## Tuning the mean nearest-neighbour distance of Mg3FeSi2O8 (Pmc2_1) by biaxial strain in the (001) plane

The question is which biaxial strain in the (001) plane brings the mean nearest-neighbour distance of Mg3FeSi2O8 (Pmc2_1) to 1.7768 Å, within 0.0007 Å. It is answered with MACE-MPA-0 in MACE. Values are available at -1, 0, +1 and +2 %. Other settings have no entries.

We start at +2 %. This gives 1.7851 Å. So far the result is too high. We know that stretching a crystal usually moves its atoms apart. This points to +1 %, which gives 1.7813 Å. The last two runs give a linear estimate of about -0.2 %. The next run is at 0 %, the nearest available setting. It gives 1.7768 Å. The result is within the tolerance, so no further run is needed.